Looking for a target band gap among crystals of space group I-4

Which of these 12 crystals of space group I-4 reaches a band gap of 4.5 eV (within 0.2 eV)? We check one candidate after another with LDA calculations in GPAW. All geometries were relaxed with PBE beforehand.

The mean atomic mass is already known for every candidate, as listed below.

\begin{tabular}{lr}
\hline
candidate & mean atomic mass (u) \\
\hline
SiCO4 & 17.3 \\
SiGeO4 & 27.5 \\
ZnCdSn2Sb4 & 112.8 \\
ZrHfSiGeO8 & 41.5 \\
GaInHgTe4 & 127.9 \\
AlIn4As5 & 86.1 \\
AlIn4Sb5 & 109.5 \\
ZnGa2Te4 & 102.2 \\
SnSiO4 & 35.1 \\
InAgW2O8 & 59.9 \\
AlIn4P5 & 64.1 \\
Cu2GePbSe4 & 90.4 \\
\hline
\end{tabular}

In earlier results for crystals of space group I-4, the crystals with a smaller band gap were mostly the ones with a higher mean atomic mass, so we use the mean atomic mass to guide the search.

The first candidate, AlIn4P5, gives 0.7 eV. Since that falls short, we go for a lower mean atomic mass. SiGeO4, with a mean atomic mass of 27.5 u, gives 4.5 eV. This is close enough to the target of 4.5 eV, so the search ends with this crystal after two runs.